This section describes how I searched for the pressure at which the density of HfVW2N2 (P4mm) equals 15.058 g/cm³ within 0.020 g/cm³, with calculations at the LDA level in VASP 6.6.1. Only 0, 2, 4, 6 and 8 GPa can be used as settings.

At 2 GPa, the first calculation yields 14.876 g/cm³.

I found the value to be too low. As pressure raises the density, the next setting to try was 6 GPa, and it gave 15.053 g/cm³. This is within the tolerance of the target, so I stopped the search here.